Tuning the mean nearest-neighbour distance of ZnHgS2 (R3m) by biaxial strain in the (0001) plane

We search for the biaxial strain in the (0001) plane that brings the mean nearest-neighbour distance of ZnHgS2 (R3m) to 2.432 Å, with a tolerance of 0.001 Å. Each run uses PET-OMat-S in UPET. Only the settings 0, +1, +2 and +3 % are available for runs.

The first run, at 0 %, gives 2.417 Å.
It is known that stretching a crystal usually moves its atoms apart. The value so far is too low, so the next run uses +1 %, with a result of 2.425 Å.
Fitting a straight line to the last two results puts the target near +1.9 %. The run at +2 %, the nearest setting, gives 2.432 Å.
The value is close enough to the target, so the search ends after three runs.

The table gives each of these runs in the order in which they were carried out.

| strain (%) | mean nearest-neighbour distance (Å) |
|---|---|
| 0 | 2.417 |
| 1 | 2.425 |
| 2 | 2.432 |